Aim: the thickness of a hydrogen-capped film with (110) faces that brings the ionisation energy of Si (diamond) to 4.939 eV, within 0.009 eV. Method: revTPSS in VASP 6.6.1. I took the crystal structures from a previous relaxation with PBEsol. The protocol allows runs at 5.8, 7.7, 9.6 and 11.5 Å and at no other settings.

Run 1 is at 11.5 Å. It gives 4.756 eV. I began at the extreme setting of the range. That result fell short of the target, which leaves only the settings on one side. With 9.6 Å I get 4.787 eV. The direction was right, but the step too short. At 7.7 Å, further on, the result is 4.840 eV. The value moved toward the target without reaching it, so I continue to 5.8 Å. It gives 4.943 eV. With this the target is met, and I close the search after four runs.